## HfTiO4 (I-4m2): finding the biaxial strain in the (001) plane that gives a wanted strain normal to the plane

The question is which biaxial strain in the (001) plane gives HfTiO4 (I-4m2) a strain normal to the plane of 1.5 %, within 0.3 %. It was answered by calculations with PBEsol in VASP. Calculations are available only at the following settings: -2.4, -1.2, +1.2 and +2.4 %.

A first calculation at +1.2 % yields -1.6 %. The value so far is too low. Since a crystal that is stretched in a plane usually gets thinner across it, the next setting to try is -2.4 %, which gives 3.5 %. From the last two runs, a linear estimate places the target at about -1.0 %. At -1.2 %, the closest available setting, the result is 1.7 %. That meets the target within the tolerance, which ends the search after three runs.